### Hf2Au (I4/mmm): volume per atom against biaxial strain in the (001) plane

We look for the biaxial strain in the (001) plane that brings the volume per atom of Hf2Au (I4/mmm) to 20.890 Å³. A deviation of 0.040 Å³ is allowed. The method is revPBE, in SIESTA 5.4.2. The available settings are 0, +1.5, +3 and +4.5 %, and no others.

At 0 %, the first run gives 20.760 Å³. The result is too low. Recall that stretching a crystal usually gives it more volume. We therefore try +1.5 % and get 20.975 Å³. The results for 0 % and +1.5 % bracket 20.890 Å³. Both miss the tolerance. We report +1.5 % as the closest, with 20.975 Å³. A straight line through the two results gives about +0.9 % for the target.